At what pressure does the isotopically pure lattice thermal conductivity at 300 K of Li2Te (antifluorite) reach 16.6 W/(m K), within 0.4 W/(m K)? This is determined by calculations with PBEsol in Quantum ESPRESSO. Only the settings 0, 1.5, 3 and 4.5 GPa are available for runs.

The first run, at 0 GPa, gives 9.1 W/(m K). Since the first run was made at an extreme setting and returned a value that was too low, the search can continue in one direction only. The next run used 3 GPa and gave 14.6 W/(m K). A linear estimate through the two latest runs gives about 4.1 GPa. The run at the nearest setting, 4.5 GPa, yields 16.8 W/(m K). The result lies within the tolerance of the target value, so the search is complete after three runs.